### Finding the biaxial strain in the (001) plane that gives KMgSb (P4/nmm) a chosen maximum zone-centre phonon frequency without LO shift

I tried to determine the biaxial strain in the (001) plane at which KMgSb (P4/nmm) reaches a maximum zone-centre phonon frequency without LO shift of 268 cm⁻¹, allowing a deviation of 1 cm⁻¹. All runs were done with PBE in VASP 6.6.1. Runs were possible only at -3, -2, -1 and 0 %, so I had to choose from these values.

At 0 %, where I began, the value came out as 260 cm⁻¹.

Since I had started at one end of the range and the result was too low, I could only move in one direction. I chose −2 % next, and it gave 268 cm⁻¹.

The result is within the tolerance, which ended the search after two runs.